# Picking one of the crystals that contain beryllium by its static permittivity

The task is to find, among 11 crystals that contain beryllium, a crystal with a static permittivity of 7.1 give or take 0.1. We work through the candidates one by one, using PBEsol in the unnamed plane-wave code.

From earlier calculations, we already know the band gap of each candidate. The table below lists these values.

\begin{tabular}{lrr}
\hline
candidate & structure & band gap (eV) \\
\hline
BeO & wurtzite & 7.5 \\
Be4SO3 & P-43m & 2.4 \\
Mg3BeTe4 & P-43m & 2.4 \\
Be4CdTe5 & I-4m2 & 1.6 \\
Be2AlCuS4 & I-42m & 2.2 \\
Be4Se3O & P-43m & 1.4 \\
Zn2BeTe3 & Imm2 & 1.9 \\
ZnBeGe2N4 & I-4 & 2.4 \\
ZnBe3Se4 & P-43m & 2.6 \\
ZnBeTe2 & Pmc2\_1 & 1.6 \\
Zn2BeSe2S & P3m1 & 1.9 \\
\hline
\end{tabular}

Earlier results show that, for crystals that contain beryllium, the static permittivity is mostly lower where the band gap is larger. This is the rule we use to pick candidates.

Our first calculation is for Be4CdTe5, with a result of 9.5.

The result is above the target. We therefore move to a larger band gap and try BeO (7.5 eV), which gives 7.1.

So this crystal is the one we were searching for, and we can stop here.